This section records a search among 14 crystals of space group P-4m2 for one with a mean nearest-neighbour distance of 2.1015 Å, with a tolerance of 0.0400 Å. Candidates are calculated one after another with PBE using the unnamed code.

Each candidate is listed below together with its mean atomic mass, which is already known.

| candidate | mean atomic mass (u) |
|---|---|
| GaBSb2 | 81 |
| Al2Fe3Mo3C2 | 53 |
| AlBSb2 | 70 |
| V3Mn3Ga2N2 | 49 |
| InBSb2 | 92 |
| SiGeSn2 | 85 |
| La2CdNiSb4 | 117 |
| TiTaO4 | 49 |
| Mg2PbP2 | 64 |
| La2InNiSb4 | 117 |
| Be2SeS | 32 |
| HfGeO4 | 53 |
| Sc2Cu3Ru3C2 | 61 |
| CuHgTeS | 106 |

In earlier results for crystals of space group P-4m2, a larger mean nearest-neighbour distance was mostly found where the mean atomic mass was higher. This relation, limited to crystals of space group P-4m2, is used to select candidates. The search starts with TiTaO4, which gives 1.9774 Å. This is too low, so the next candidate has a higher mean atomic mass: Al2Fe3Mo3C2, with 53 u. It gives 2.1272 Å. The search ends with Al2Fe3Mo3C2, whose value of 2.1272 Å meets the target of 2.1015 Å.